The question is at which biaxial strain in the (0001) plane the volume per atom of Zr3Al3C5 (P6_3/mmc) reaches 12.008 Å³, within 0.030 Å³. Calculations with r2SCAN in VASP answer it. Calculations are available only at -1, 0, +1 and +2 %, so the answer must be chosen from these settings.

A first calculation at 0 % yields 12.190 Å³. It is known that stretching a crystal usually gives it more volume. The present value is too high, so the search moves to −1 % and obtains 12.006 Å³. At −1 %, the result of 12.006 Å³ is close enough to 12.008 Å³. In total the search took two runs. Interpolating between the calculated settings, 12.008 Å³ itself corresponds to roughly −0.99 %.